The aim was to find the share of Ce replaced by Hf that brings the lattice parameter a of CeO2 (fluorite) to 5.428 Å, within a tolerance of 0.020 Å, on the basis of PBE calculations carried out in VASP. Runs can be carried out only at 0, 25, 50, 75 and 100 %, with no intermediate settings.

The first run, at 100 %, gives 5.072 Å.

With the first run placed at one end of the range of settings and its result too low, all remaining candidates lie on a single side. Among them, 75 % comes next, and it gives 5.171 Å.

A straight line through the last two runs reaches the target at about 10 %. The nearest available setting is 0 %, which gives 5.464 Å.

Since the target falls between the values at 0 % and 75 %, we chose 50 %, which lies in between, and obtained 5.269 Å.

The results at 0 % and 50 % enclose the target, so we continued at 25 % between them, which gives 5.367 Å.

Although the target of 5.428 Å falls between the results for 0 % and 25 %, which are neighbours among the available settings, neither lies within the tolerance. We therefore report 0 % as the closest setting, with 5.464 Å. A straight line through the two results crosses the target at about 9 %.

A full record of these runs, arranged in the order in which they were performed, is given in the table that follows.

| share replaced (%) | a (Å) |
|---|---|
| 100 | 5.072 |
| 75 | 5.171 |
| 0 | 5.464 |
| 50 | 5.269 |
| 25 | 5.367 |